Using the unnamed code with PBE+D3(BJ), we search for the strain along [1-100] under uniaxial stress at which the uniaxial stress of ReMoSeS3 (P3m1) equals -6.04 GPa within 0.50 GPa. The runs are restricted to -3, -1.5, +1.5 and +3 %, and no other settings can be used.

A first run at -1.5 % yields -2.82 GPa. Our value is too high. It is known that more stretching needs more tensile stress, so the search continues with -3 %. This gives -5.96 GPa. This is within the tolerance, so the search stops here.